At which biaxial strain in the (010) plane does the volume per atom of LaCuTeS (P2_1/c) reach 23.481 Å³, to within 0.050 Å³? Calculations with r2SCAN in VASP 6.6.1 answer this. The choice is restricted to -1.5, -0.75, 0, +0.75 and +1.5 %.

The first run, at 0 %, gives 23.716 Å³.

The value so far is too high. Since stretching a crystal usually gives it more volume, the next setting is -1.5 %, on the side this points to. It gives 23.248 Å³.

On a linear estimate the target lies at about -0.75 %. The nearest setting that can be used is -0.75 %. It gives 23.475 Å³.

This is close enough, and the search ends.